Exercise: which of 10 crystals that contain silicon has a minimum direct gap of 1.6 eV, within 0.2 eV? The minimum direct gap is calculated one candidate at a time with AM05 in VASP 6.6.1. The crystal structures were relaxed beforehand with PBE. Each candidate's mean atomic mass, known in advance, is given below.

| candidate | structure | mean atomic mass (u) |
|---|---|---|
| Mg4SiSnO8 | P2/m | 27 |
| Si2CO6 | C222 | 18 |
| HfSiGeO6 | P2 | 42 |
| SiSn3O8 | Cmmm | 43 |
| RuSi | P2_13 | 65 |
| SiSn3O8 | Pmmm | 43 |
| Si2GeN4 | R3m | 26 |
| SiGePbO6 | P2 | 45 |
| SiO2 | C222_1 | 20 |
| SiC2N4 | Cc | 15 |

Earlier results for crystals that contain silicon show that those with a higher mean atomic mass mostly have a smaller minimum direct gap. This guides the choice of the next candidate.

A first calculation, for SiO2, yields a minimum direct gap of 5.6 eV. The value exceeds the target, so the choice moves to a higher mean atomic mass. SiGePbO6 (45 u) gives 1.6 eV. The condition is satisfied, and the search is complete after two runs.